## Selection of a crystal from crystals that contain silicon by its minimum direct gap

Among 16 crystals that contain silicon, one with a minimum direct gap of 4.0 eV is sought. The tolerance is 0.2 eV. Calculations use r2SCAN in VASP 6.6.1 and cover one candidate per run.

Earlier calculations give the mean nearest-neighbour distance for every candidate. The table lists them.

| candidate | structure | mean nearest-neighbour distance (Å) |
|---|---|---|
| HfSiO4 | Imm2 | 1.6945 |
| SnSiO4 | Ima2 | 1.7150 |
| SiC7 | P-43m | 1.6295 |
| Ca3SiS | P3m1 | 2.8923 |
| Y3Si6N11 | P4bm | 1.8111 |
| SiSe2 | C2 | 2.2864 |
| Si3Ge3N8 | R3 | 1.7614 |
| SiP12O20 | I23 | 1.5508 |
| Al2SiO5 | P-1 | 1.7175 |
| AgSiBO4 | I-4 | 1.6259 |
| Sr2SiCN4 | C2/m | 1.7016 |
| Hf2SiSnO8 | Pm | 1.9436 |
| Si3SnO8 | P3m1 | 1.6267 |
| Cd4SiGeO8 | P2/m | 1.9791 |
| TiSi4C5 | I-4m2 | 1.9038 |
| Mg4SiGe | P4/mmm | 2.7438 |

Among crystals that contain silicon, a larger mean nearest-neighbour distance mostly goes with a smaller minimum direct gap. Earlier results show this. The search uses it as a guide.

Run 1: Mg4SiGe. Result: 0.4 eV.

The last result is too low. A crystal with a smaller mean nearest-neighbour distance is next. This is TiSi4C5, with a mean nearest-neighbour distance of 1.9038 Å. It gives 1.3 eV.

The result falls short. The search moves to a smaller mean nearest-neighbour distance. The candidate is SiP12O20, at 1.5508 Å. The result is 3.9 eV.

The condition is fulfilled by this crystal. No further candidates are examined.